### Finding a crystal with a required minimum direct gap among crystals of three elements

In this example we ask which of 10 crystals of three elements has a minimum direct gap of 2.74 eV, within 0.10 eV. The minimum direct gap is calculated for one candidate at a time, using r2SCAN in VASP 6.6.1. The crystal structures used here had previously been relaxed with PBEsol. To guide the search we use the mean atomic mass, which is known for each candidate and shown in the following table.

| candidate | mean atomic mass (u) |
|---|---|
| Zn2CdSe3 (I-4m2) | 80 |
| Al5C3N (P6_3mc) | 21 |
| Hf3SiO8 (C2/m) | 58 |
| MgCd4Te5 (I-4m2) | 111 |
| ZnHgS2 (P-6m2) | 83 |
| GaPO4 (I-4) | 27 |
| SrZnO2 (P4/mmm) | 46 |
| Si4SnC5 (P3m1) | 29 |
| In3AsP2 (Cc) | 80 |
| AlGa5N6 (Cm) | 38 |

It helps to know a trend seen in earlier results for crystals of three elements: a higher mean atomic mass usually comes with a smaller minimum direct gap. We rely on this trend when picking candidates. A first calculation is made for MgCd4Te5. The result is 1.55 eV. Since the value is too low, the next candidate should have a lower mean atomic mass. We take ZnHgS2 (83 u) and find 0.27 eV. The value for ZnHgS2 lies further from the target than before, so the mean atomic mass cannot be the only consideration. We nevertheless continue with the search. Since the value is too low, the next candidate should have a lower mean atomic mass. We take AlGa5N6 (38 u) and find 2.71 eV. With this result we have found the crystal we were looking for, and no further candidates need to be examined.